**Search over pressure for a target lattice parameter a of Na3YBr6 (Fm-3m)**

The aim was to find the pressure at which the lattice parameter a of Na3YBr6 (Fm-3m) reached 10.7490 Å, within 0.0300 Å. This was determined by calculations with PBEsol in GPAW. The calculations were restricted to 0, 2, 4 and 6 GPa, and no other settings were available.

The first run, at 4 GPa, gave 10.5310 Å. The current value was too low, and because pressure usually shortens the lattice parameters, the search turned to the side this implied. At 2 GPa the result was 10.7430 Å. The value was within the tolerance, so the search concluded after two runs.